### Finding the biaxial strain in the (001) plane that gives SrF2 (fluorite) the wanted band gap

For SrF2 (fluorite), the band gap is to be brought to 6.48 eV, within 0.01 eV, by varying the biaxial strain in the (001) plane. Calculations with PBE in CP2K supply the values. Runs can be performed at 0, +0.5, +1 and +1.5 % and at no other settings.

A first calculation at 0 % yields 6.68 eV.

A value too high at the extreme setting leaves settings on one side only. Of these, +0.5 % comes next. Its result is 6.61 eV.

A straight line through the last two runs reaches the target at about +1.43 %. The nearest available setting is +1.5 %, which gives 6.48 eV.

The search ends here, after three runs. The result is within the tolerance.